Search among crystals that contain silicon for a specified maximum zone-centre phonon frequency without LO shift

A crystal with a maximum zone-centre phonon frequency without LO shift of 622 cm⁻¹, within 20 cm⁻¹, was searched for among 11 crystals that contain silicon. To this end, the maximum zone-centre phonon frequency without LO shift was computed with UPET 0.3.1, using PET-MAD-S 1.6, for one candidate at a time.

The following table lists the candidates together with their mean nearest-neighbour distance, taken from earlier calculations.

```
candidate   structure  mean nearest-neighbour distance (Å)
Si8Ge7C            C2                                 2.24
HfWSiC            R3m                                 2.29
Ta2Si3Ge         Amm2                                 2.67
W2MoSi5Ge        Fmm2                                 2.59
ZrBeSi       P6_3/mmc                                 2.37
Si3Ge3C            Cm                                 2.14
Hg3Os4Si3        C2/m                                 2.52
TiSiC2            R3m                                 1.92
NbVSiC            R3m                                 2.22
ZrSi3C4          P3m1                                 1.93
HfTaNb2Si4       Pmm2                                 2.61
```

Among crystals that contain silicon, a larger mean nearest-neighbour distance has been found in earlier results to go mostly with a lower maximum zone-centre phonon frequency without LO shift, and the selection was guided accordingly. For ZrSi3C4, the first candidate, the maximum zone-centre phonon frequency without LO shift was calculated as 925 cm⁻¹. The value being above the target, the next candidate was HfWSiC, which has a larger mean nearest-neighbour distance (2.29 Å). It gave 626 cm⁻¹. With this value, the crystal sought was found, and no further candidates were examined.